We looked for the biaxial strain in the (001) plane at which the density of AgMo (P4/mmm) comes to 10.92 g/cm³, allowing a tolerance of 0.02 g/cm³. Each run used PBEsol in GPAW. Calculations are available only at the following settings: -1.2, 0, +1.2 and +2.4 %.

The first run, at 0 %, gives 10.78 g/cm³. The value so far is too low. Since stretching a crystal usually lowers its density, the next setting to try is -1.2 %, which gives 10.92 g/cm³. That is close enough to the target of 10.92 g/cm³, and the search ends.